# Finding a crystal with a given maximum zone-centre phonon frequency without LO shift among crystals of space group P-4m2

Let us find, among 10 crystals of space group P-4m2, one whose maximum zone-centre phonon frequency without LO shift is 319.11 cm⁻¹ within 10.00 cm⁻¹. We calculate the candidates one by one with PET-OMat-S+D3(BJ) in UPET. The table below lists the mean nearest-neighbour distance of each candidate, known from earlier calculations.

```
candidate	mean nearest-neighbour distance (Å)
LiAlI4	2.687
Zn4TeS3	2.382
Cd4TeS3	2.584
Zn2SeS	2.370
ZrTiCo2Bi2	2.617
Hg4TeS3	2.608
YGaN2	2.073
YInN2	2.213
HgICl	2.692
AlGaBi2	2.758
```

This trend holds for crystals of space group P-4m2 in earlier results: a larger mean nearest-neighbour distance mostly comes with a lower maximum zone-centre phonon frequency without LO shift. It helps us decide which candidate to try.

First up is YGaN2, with a result of 591.24 cm⁻¹.

Too high a result points to a larger mean nearest-neighbour distance, and Cd4TeS3, at 2.584 Å, is calculated next, yielding 273.01 cm⁻¹.

This is too low, so a crystal with a smaller mean nearest-neighbour distance is chosen next: Zn4TeS3, with a mean nearest-neighbour distance of 2.382 Å. It gives 314.23 cm⁻¹.

That matches the target of 319.11 cm⁻¹, so the search ends with this crystal.